Finding the strain along [0001] under uniaxial stress that sets the density of Si4SnC5 (P3m1)

The target is a density of 4.138 g/cm³ for Si4SnC5 (P3m1), within 0.006 g/cm³. The setting to vary is the strain along [0001] under uniaxial stress. Each run uses MACE-MPA-0 in MACE 0.3.16. The available settings are -2, -1, 0, +1 and +2 %, and no others.

We begin at 0 % and get 4.154 g/cm³. The result is too high. Recall that stretching a crystal usually lowers its density. We therefore try +2 % and get 4.098 g/cm³. A straight line through the last two runs reaches the target at about +0.6 %. The nearest available setting is +1 %. It gives 4.126 g/cm³. The search ends without a match. 4.138 g/cm³ falls between the results of the neighbouring settings 0 % and +1 %, but neither is within the tolerance. The closest is +1 %, at 4.126 g/cm³. Interpolating in a straight line gives about +0.6 %.

For reference, the table below shows each run in turn.

| strain (%) | density (g/cm³) |
|---|---|
| 0 | 4.154 |
| 2 | 4.098 |
| 1 | 4.126 |